The question was at which strain along [100] under uniaxial stress the minimum direct gap of AlInSbP (Pmm2) reaches 0.262 eV, within 0.007 eV. We answered it with optB88-vdW calculations in SIESTA 5.4.2. Only the settings 0, +0.75, +1.5 and +2.25 % were available for the runs.

At 0 %, the first calculation gave 0.165 eV. After the first run at the end of the range gave too low a value, the only settings left were on one side of it. We ran +0.75 % next. The result was 0.213 eV. A linear estimate from the last two runs gave about +1.52 %. At +1.5 %, the nearest available setting, the result was 0.258 eV. That result met the target of 0.262 eV, and no further runs were made.

The table below lists every run in the order it was carried out.

```
strain (%)  minimum direct gap (eV)
0                             0.165
0.75                          0.213
1.5                           0.258
```